**Finding the biaxial strain in the (010) plane at which Ge2SeS (Pmn2_1) reaches a target volume per atom**

The question for Ge2SeS (Pmn2_1) is this: at which biaxial strain in the (010) plane does its volume per atom come to 22.118 Å³, within 0.030 Å³? Calculations with rev-vdW-DF2 in VASP will tell us. The calculations, however, can be carried out only at -1.5, -1, -0.5 and 0 %, so any answer has to come from among these settings.

The first run, at 0 %, gives 22.312 Å³. So far the result is too high. Physics tells us that stretching a crystal usually gives it more volume, and following that hint we move to -0.5 %, where the value comes out at 22.103 Å³. This meets the target of 22.118 Å³ within the tolerance, which brings the search to an end. By interpolation between the runs, we can place the exact value of 22.118 Å³ at roughly -0.464 %.